This entry tracks a search over pressure for Pb5Te2SeS2 (I4mm). The target is a mean nearest-neighbour distance of 2.937 Å within 0.001 Å, and each run uses PBEsol in VASP 6.6.1. Of all possible settings, only 0, 0.5, 1, 1.5 and 2 GPa can be used in a run.

Run 1, at 0 GPa, comes out at 2.930 Å.

Since the opening run already used the extreme setting and fell short, the search can only move one way from here. Running 1 GPa next: 2.937 Å.

The result at 1 GPa, 2.937 Å, lies within the tolerance, so the search stops here after two runs.